This search looks for the strain along [010] under uniaxial stress that gives Al4Ni3 (C2/m) a transverse strain of 0.36 % ± 0.04 %. The runs are made with SevenNet-l3i5 in SevenNet. The available settings are limited to -1, -0.5, +0.5 and +1 %.

The first run, at +1 %, gives -0.37 %. So far the value is too low. It is known that a crystal that is stretched in one direction usually shrinks across it. This points to +0.5 % as the next setting. The result is -0.19 %.

The linear estimate from the last two runs is about -1.03 %. The next run uses the nearest available setting, -1 %, and gives 0.37 %. This is within the tolerance of the target. The search ends with three runs in total.